Calculations with LDA in GPAW were run on 13 crystals of three elements, one at a time, to find one whose minimum direct gap reached 3.3 eV within 0.1 eV. Before these runs, the structures had been relaxed using PBEsol. Before the runs, the mean atomic mass of all candidates was available, as follows.

```json
[
  {"candidate": "AlGa5N6 (P3m1)", "mean atomic mass (u)": 38},
  {"candidate": "Cd4Te3Se (P-4m2)", "mean atomic mass (u)": 114},
  {"candidate": "BaTiO3 (P6_3/mmc)", "mean atomic mass (u)": 47},
  {"candidate": "Si3Sn3N8 (P-6)", "mean atomic mass (u)": 39},
  {"candidate": "GaSb2N3 (Cm)", "mean atomic mass (u)": 59},
  {"candidate": "TaVO5 (P2_1/m)", "mean atomic mass (u)": 45},
  {"candidate": "Mg3H2Cl4 (I4/mmm)", "mean atomic mass (u)": 24},
  {"candidate": "Sr5As3H (P6_3/mcm)", "mean atomic mass (u)": 74},
  {"candidate": "TiZnO3 (R3c)", "mean atomic mass (u)": 32},
  {"candidate": "GaCuI4 (I-4)", "mean atomic mass (u)": 107},
  {"candidate": "Al3GaO6 (R-3)", "mean atomic mass (u)": 25},
  {"candidate": "NbInO4 (P-4m2)", "mean atomic mass (u)": 45},
  {"candidate": "Zr3HfSe8 (Pm)", "mean atomic mass (u)": 90}
]
```

The next candidate was chosen using earlier results for crystals of three elements, in which a higher mean atomic mass mostly came with a smaller minimum direct gap.

The search began with AlGa5N6. Result: 2.3 eV.

Since the value was too low, the next candidate needed a lower mean atomic mass. Al3GaO6, at 25 u, was run and gave 4.9 eV.

From a straight line through the last two points, the target lay at a mean atomic mass of about 33 u. TiZnO3, at 32 u, was the closest match left, and it gave 2.9 eV.

Stopped the search after three runs. The results and the search rule placed the mean atomic mass of the wanted crystal between 25 u and 32 u. No remaining candidate had a mean atomic mass in that range. The closest was TiZnO3, with 2.9 eV.